This section determines the strain along [001] under uniaxial stress at which the band gap of Si2GeN4 (P2_1/m) reaches 3.32 eV, within 0.01 eV, using PBE calculations in GPAW with local orbitals. Runs can be carried out at 0, +0.8, +1.6 and +2.4 %, and at no other setting.

The opening run is made at 0 % and gives 3.46 eV. The value from the first run, made at the end of the available range, is too high. The search accordingly moves to the settings that remain on one side, beginning with +1.6 %, which gives 3.32 eV. With 3.32 eV at +1.6 %, the target of 3.32 eV is reached after two runs.